## Search among crystals of four elements for a crystal with the wanted band gap

We are looking for a crystal with a band gap of 1.855 eV, give or take 0.200 eV, among 9 crystals of four elements. Each candidate is calculated in turn with GLLB-SC, using GPAW 26.7.0. The crystal structures had been relaxed beforehand with PBEsol.

Below, for each candidate, is its mean atomic mass, which is known beforehand.

| candidate | mean atomic mass (u) |
|---|---|
| YSc5InN7 (Cm) | 38 |
| Sr2TaAlO6 (I4/m) | 48 |
| Sc2GeTe2Se2 (Imm2) | 82 |
| Ga3InAs2P2 (Pmm2) | 67 |
| MgCdGe2P4 (I-4) | 51 |
| SrAlSiH (P3m1) | 36 |
| KAlSiO4 (P31c) | 23 |
| NbInTe2O2 (P2_1) | 82 |
| ZrSi4GeN8 (F-43m) | 28 |

Among crystals of four elements, a higher mean atomic mass has mostly gone with a smaller band gap in earlier results. The search uses this as a guide. A first run on KAlSiO4 returns a band gap of 8.634 eV. As the result is above the target, the next candidate should have a higher mean atomic mass. Sc2GeTe2Se2, at 82 u, comes out at 0.957 eV. Since that is too low, Ga3InAs2P2 is run next for its lower mean atomic mass (67 u). It gives 1.298 eV. The last two results, joined by a straight line, point to a mean atomic mass of about 42 u. Running YSc5InN7 (38 u), the nearest remaining, gives 1.842 eV. This crystal is the one sought, and the search ends.